I looked for the biaxial strain in the (110) plane at which ScTaSi2O8 (I-4m2) has a band gap of 3.420 eV, allowing 0.008 eV either way, and used PBEsol in SIESTA 5.4.2 for every run. The settings are limited to -0.75, 0, +0.75 and +1.5 %, so any run has to use one of them.

I began with a run at +0.75 % and got 3.497 eV. The value is too high, and one run alone does not show the direction. A second run at 0 % gave 3.568 eV. A straight line through the last two runs reaches the target at about +1.56 %. The nearest setting available is +1.5 %, and it gave 3.419 eV. Since this lies within the tolerance, no further runs were needed. The search took three runs in total.